Among 15 crystals that contain arsenic, one with a band gap of 0.225 eV (tolerance 0.050 eV) is sought. Each candidate is calculated separately, WC in Elk. Geometry relaxation was done separately, with PBEsol.

Already available for all candidates is the mean atomic mass:

| candidate | mean atomic mass (u) |
|---|---|
| Al2In2Sb3As (Cmm2) | 90.48 |
| AuSiAs (half-Heusler) | 99.99 |
| AlInBiAs (Pmm2) | 106.43 |
| BaNi2As2 (C2/m) | 80.91 |
| Ga2AsP (P3m1) | 61.34 |
| KZnAs (P-6m2) | 59.80 |
| AlGaSbAs (P3m1) | 73.35 |
| BAs (zinc blende) | 42.87 |
| AlGa3As2P2 (Cmm2) | 55.99 |
| AlGa2InBi2As2 (Pm) | 106.13 |
| PdSiAs (half-Heusler) | 69.81 |
| Ga2In2As3P (Pm) | 78.10 |
| AlInAsP (Pmm2) | 61.92 |
| Al3AsP2 (P3m1) | 36.30 |
| Al2AsP (R3m) | 39.96 |

Earlier results for crystals that contain arsenic show that those with a higher mean atomic mass mostly have a smaller band gap. This guides the choice of the next candidate. First candidate: BaNi2As2, band gap 0.000 eV. The result is too low. Moving to a lower mean atomic mass, PdSiAs at 69.81 u gives 0.000 eV. Below target. Next is KZnAs, with a lower mean atomic mass of 59.80 u: 0.271 eV. This crystal meets the target within the tolerance. The search stops here.